We have been working through 11 crystals that contain silicon to find one with a maximum zone-centre phonon frequency without LO shift of 453 cm⁻¹, within 20 cm⁻¹, by calculating the maximum zone-centre phonon frequency without LO shift of each candidate in turn with GFN1-xTB in tblite. Earlier calculations have already given the bulk modulus for every candidate, and these values are collected in the following table.

| candidate | bulk modulus (GPa) |
|---|---|
| Si6SnC (R3m) | 98 |
| Si5Ge5Sn2 (Cm) | 71 |
| SiGeSn2 (P-4m2) | 66 |
| SiGe11 (P3m1) | 70 |
| Si3Ge3SnC (R3m) | 91 |
| Si7GeSn2 (Imm2) | 78 |
| Si3SnC4 (Cm) | 191 |
| Si5PbC6 (P31m) | 186 |
| Si5GeSn2 (R3m) | 70 |
| HfTaSi8C10 (Cm) | 181 |
| Si9GeSn6 (R3m) | 60 |

Within crystals that contain silicon, earlier results show the bulk modulus and the maximum zone-centre phonon frequency without LO shift rising together for the most part, with a higher bulk modulus mostly meaning a higher maximum zone-centre phonon frequency without LO shift, and this informed the order of the search.

The first candidate was SiGe11, whose maximum zone-centre phonon frequency without LO shift came out as 315 cm⁻¹. That was lower than wanted, so the search continued with Si6SnC, which has a higher bulk modulus at 98 GPa. Its result was 501 cm⁻¹. Following a straight line through the previous two results, we looked for a bulk modulus near 91 GPa. The best match left was Si3Ge3SnC, with 91 GPa, and it gave 497 cm⁻¹. The result was too high. We therefore chose a candidate with a lower bulk modulus, Si7GeSn2 with 78 GPa, and obtained 460 cm⁻¹. That matches the target of 453 cm⁻¹, and the search was complete.